Calculations with MACE-MPA-0 in MACE were used to determine the pressure at which Si7Ge3Sn4 (R3m) attains a lattice parameter a of 4.042 Å, within 0.005 Å. Only the settings 0, 1.5, 3 and 4.5 GPa are accessible in the present set of runs.

Starting from 3 GPa, we obtain 4.009 Å. At this stage the result was too low. It is known that pressure usually shortens the lattice parameters, so 1.5 GPa was chosen next, giving 4.039 Å. Since this result is within the tolerance, no further runs were needed. In total, the search took two runs.